Using GFN1-xTB in tblite, we searched among 10 crystals of space group P-6m2 for one whose elastic constant C11 is 193.12 GPa, allowing a deviation of 6.00 GPa, and calculated the candidates one by one.

Previous calculations provide the mean nearest-neighbour distance for all candidates, which are summarised in the table that follows.

| candidate | mean nearest-neighbour distance (Å) |
|---|---|
| BAs | 1.930 |
| TaMo3S8 | 2.456 |
| HfW3Se4S4 | 2.497 |
| WMoSe2S2 | 2.487 |
| WMoSe4 | 2.547 |
| AlB5P6 | 1.991 |
| ZrWSe4 | 2.594 |
| SiGe | 2.455 |
| Ti3SeS2 | 2.561 |
| NbW2MoS8 | 2.428 |

Earlier results for crystals of space group P-6m2 show that those with a larger mean nearest-neighbour distance mostly have a lower elastic constant C11, and this was used to guide the choice of candidates.

The first candidate was TaMo3S8, whose elastic constant C11 came out as 149.48 GPa. With the value below the target, we moved to NbW2MoS8, whose mean nearest-neighbour distance of 2.428 Å is smaller, and found 167.36 GPa. This is too low, so we turned next to a crystal with a smaller mean nearest-neighbour distance, namely AlB5P6, whose mean nearest-neighbour distance is 1.991 Å. It gave 275.63 GPa. Taken together, the results so far and the rule that guided the search place the wanted crystal at a mean nearest-neighbour distance between 1.991 Å and 2.428 Å, yet none of the untried candidates falls in that range, so the search ends here without a match. The closest result was that of NbW2MoS8, at 167.36 GPa.